We wanted to find the biaxial strain in the (010) plane at which AlGa2As2P (Imm2) had a volume per atom of 22.12 Å³, give or take 0.04 Å³. For that we ran SevenNet-0 in SevenNet. Only the settings -3, -2, -1 and 0 % are admissible for the calculations.

To begin with we ran at 0 %, and the result was 22.65 Å³.

At this point the value was too high. We knew that stretching a crystal usually gives it more volume, so we moved to -2 %, which gave 22.13 Å³. That fell inside the tolerance, and we were done after two runs.